# Which biaxial strain in the (001) plane gives NbWMoSi6 (Fmm2) the strain normal to the plane we want?

At which biaxial strain in the (001) plane does the strain normal to the plane of NbWMoSi6 (Fmm2) reach -0.80 %, within 0.08 %? We answer this with PBE calculations in Quantum ESPRESSO. In this exercise, calculations are limited to -2.4, -1.2, +1.2 and +2.4 %.

The first run, at -2.4 %, gives 0.75 %. So far the value is too high. Since a crystal that is stretched in a plane usually gets thinner across it, the next run uses -1.2 %, which gives 0.38 %. Fitting a straight line through the last two runs gives about +2.6 % for the target. The next run is therefore at +2.4 %, the nearest available setting, and gives -0.79 %. That meets the target of -0.80 % within the tolerance, and the search ends.